**Screening films with (11-20) faces by surface energy**

Which of 10 films with (11-20) faces has a surface energy of 0.371 J/m², within 0.070 J/m²? We calculate the surface energy for one candidate at a time with LDA in the unnamed plane-wave code. Earlier calculations provide the mean nearest-neighbour distance of every candidate. We collect them in the following table.

| candidate | crystal structure | film | mean nearest-neighbour distance (Å) |
|---|---|---|---|
| NbN(11-20) | WC type | 14.6 Å | 2.1589 |
| ScInO3(11-20) | R-3 | 10.7 Å | 2.0269 |
| ZnCdTeSe(11-20) | R3m | 8.4 Å | 2.4936 |
| BP(11-20) | wurtzite | 9.5 Å | 1.8944 |
| GaSb(11-20) | wurtzite | 8.5 Å | 2.5957 |
| MgSnN2(11-20) | R3m | 8.4 Å | 1.9966 |
| Zr2SN2(11-20) | P6_3/mmc | 3.6 Å | 2.1137 |
| ZnCdSe2(11-20) | P3m1 | 8.1 Å | 2.4211 |
| Ga3AsP2(11-20) | P3m1 | 7.7 Å | 2.3279 |
| In4As3N(11-20) | R3m | 6.1 Å | 2.4110 |

Among films with (11-20) faces, a larger mean nearest-neighbour distance has mostly gone together with a lower surface energy in earlier results. This helps us decide which candidate to try. BP(11-20) goes first, with a surface energy of 2.010 J/m². That is too high, so next comes a crystal with a larger mean nearest-neighbour distance: Ga3AsP2(11-20), whose mean nearest-neighbour distance is 2.3279 Å. It gives 0.903 J/m². The straight line through the last two results meets the target at a mean nearest-neighbour distance of about 2.5362 Å, so ZnCdTeSe(11-20), with 2.4936 Å, comes next. It gives 0.271 J/m². Going by a linear estimate through the last two results, the target lies at a mean nearest-neighbour distance near 2.4674 Å. Among the remaining crystals, ZnCdSe2(11-20) is closest with 2.4211 Å, and it gives 0.380 J/m². The value agrees with the target within the tolerance, and the search is complete after four runs.